Selecting one of the crystals of four elements by its mean nearest-neighbour distance

The aim was to find, among 12 crystals of four elements, a crystal whose mean nearest-neighbour distance is 1.969 Å to within 0.030 Å. Each candidate was calculated separately using PBEsol in the unnamed code. Each candidate's mean atomic mass, which was available beforehand, is given below.

```
candidate	structure	mean atomic mass (u)
ZrTaCN	R3m	74.55
MnCrIr6Si8	R3	92.81
ScAl2Ga3P6	P3m1	41.16
Al2In2Sb3As	Cmm2	90.48
Na4Sb4Se7S	R3m	72.74
MnFe3CoNi3	Amm2	57.19
CrW3C2N2	Fmm2	81.94
Al2Cd3SnO8	Cm	45.56
Sc2AlGa3As6	P31m	64.63
HfMo5CN5	P3m1	61.69
LuYAl2O6	Pmma	41.38
MnCdC2O6	R-3	28.74
```

For crystals of four elements, previous results indicate that the mean atomic mass and the mean nearest-neighbour distance tend to rise together: where the mean atomic mass is higher, the mean nearest-neighbour distance is mostly larger as well. This informs the order of candidates.

1. Starting with ZrTaCN, the result is 2.222 Å.
2. The value is too high. Moving to a lower mean atomic mass, the next candidate was HfMo5CN5, with 61.69 u, and it gave 2.169 Å.
3. That is too high, so the next candidate should have a lower mean atomic mass: Al2Cd3SnO8, at 45.56 u. It gave 1.980 Å.

This crystal is accordingly the one that was being looked for, and no further candidates need to be examined.